Strain along [111] under uniaxial stress needed to reach a target uniaxial stress for ZnS (zinc blende)

Goal: find the strain along [111] under uniaxial stress at which ZnS (zinc blende) has a uniaxial stress of 1.18 GPa within 0.20 GPa, using MACE-MPA-0 calculations in MACE 0.3.16. Runs are possible only at -2, -1, +1 and +2 %.

With -2 % as the starting point, the value is -2.32 GPa.

The value so far is too low. Since more stretching needs more tensile stress, the next run moves to +1 %, which gives 1.14 GPa.

The target of 1.18 GPa is met within the tolerance, and the search is complete after two runs.